Among 17 films with (110) faces, we search for one with an ionisation energy of 5.705 eV, within 0.200 eV. Candidates are calculated one at a time with HSE06@PBE in GPAW 26.7.0. All structures had been relaxed with r2SCAN before these calculations. The table lists the band gap of the candidates, taken from earlier calculations.

```json
[
  {"candidate": "NaNO2(110)", "crystal structure": "Imm2", "film": "6.1 Å", "band gap (eV)": 4.714},
  {"candidate": "TaAlO4(110)", "crystal structure": "I4_1md", "film": "9.2 Å", "band gap (eV)": 5.002},
  {"candidate": "SiGe2Sn(110)", "crystal structure": "I-42d", "film": "4.2 Å, H-capped", "band gap (eV)": 2.561},
  {"candidate": "ZnSe(110)", "crystal structure": "zinc blende", "film": "8.0 Å", "band gap (eV)": 2.869},
  {"candidate": "SnSeS(110)", "crystal structure": "Imma", "film": "10.6 Å", "band gap (eV)": 1.363},
  {"candidate": "CsTlICl(110)", "crystal structure": "P4mm", "film": "6.8 Å", "band gap (eV)": 4.105},
  {"candidate": "CdSe(110)", "crystal structure": "zinc blende", "film": "6.5 Å", "band gap (eV)": 2.223},
  {"candidate": "Li4HN(110)", "crystal structure": "I4_1/a", "film": "5.1 Å", "band gap (eV)": 2.642},
  {"candidate": "GaAs(110)", "crystal structure": "zinc blende", "film": "12.1 Å", "band gap (eV)": 1.529},
  {"candidate": "ZnTe(110)", "crystal structure": "zinc blende", "film": "17.5 Å", "band gap (eV)": 2.348},
  {"candidate": "Rb2SiF6(110)", "crystal structure": "Fm-3m", "film": "9.2 Å", "band gap (eV)": 8.642},
  {"candidate": "NbRuSb(110)", "crystal structure": "half-Heusler", "film": "8.7 Å", "band gap (eV)": 0.501},
  {"candidate": "SrCaOsH6(110)", "crystal structure": "F-43m", "film": "10.4 Å", "band gap (eV)": 3.054},
  {"candidate": "GaP(110)", "crystal structure": "zinc blende", "film": "17.5 Å", "band gap (eV)": 1.748},
  {"candidate": "Pb7SeS6(110)", "crystal structure": "C2/m", "film": "8.3 Å", "band gap (eV)": 1.767},
  {"candidate": "SiGe(110)", "crystal structure": "zinc blende", "film": "3.9 Å, H-capped", "band gap (eV)": 2.863},
  {"candidate": "BN(110)", "crystal structure": "zinc blende", "film": "7.6 Å", "band gap (eV)": 3.941}
]
```

For films with (110) faces, earlier results show band gaps and ionisation energies rising together in most cases, and the choice of candidates follows this. The search begins with NbRuSb(110), at 4.426 eV. The value is below the target. A candidate with a larger band gap, CdSe(110) at 2.223 eV, gives 6.192 eV. By a straight line through the two latest results, the target lies near a band gap of 1.748 eV. GaP(110), at 1.748 eV, is nearest and gives 5.732 eV. With the target of 5.705 eV met within tolerance, this crystal ends the search. In total, three runs were made.